## Searching among crystals of space group Immm for a given mean nearest-neighbour distance

Among 9 crystals of space group Immm, one is sought whose mean nearest-neighbour distance equals 2.14 Å to within 0.04 Å. Candidates are calculated one by one with PET-OMat-S in UPET.

Known values of mean atomic mass for the candidates are listed below.

<table>
<tr><th>candidate</th><th>mean atomic mass (u)</th></tr>
<tr><td>Si3GeO8</td><td>23.7</td></tr>
<tr><td>TaFe2B4</td><td>48.0</td></tr>
<tr><td>InSb</td><td>118.3</td></tr>
<tr><td>GaIn2Te2Se</td><td>105.6</td></tr>
<tr><td>LiGe</td><td>39.8</td></tr>
<tr><td>Co2IrSi6</td><td>53.2</td></tr>
<tr><td>Sc3In2N5</td><td>43.5</td></tr>
<tr><td>ZrTi2C3</td><td>37.2</td></tr>
<tr><td>Ba3Al2Sn2</td><td>100.5</td></tr>
</table>

Previous results for crystals of space group Immm relate the two properties. Those with a higher mean atomic mass mostly have a larger mean nearest-neighbour distance, and this directs the choice.

1. Starting with LiGe, the result is 2.47 Å.
2. The result exceeds the target. The next candidate should have a lower mean atomic mass, and Si3GeO8, at 23.7 u, is chosen. It yields 1.79 Å.
3. A linear estimate places the target at a mean atomic mass of about 32.0 u. Among those not yet calculated, ZrTi2C3 comes closest with 37.2 u. It yields 2.20 Å.

No crystal was found. The mean atomic mass sought lies between 23.7 u and 37.2 u, according to the results obtained and the rule that directed the search. There is no untried candidate within these bounds. Of the crystals computed in three runs, ZrTi2C3 came closest, with 2.20 Å.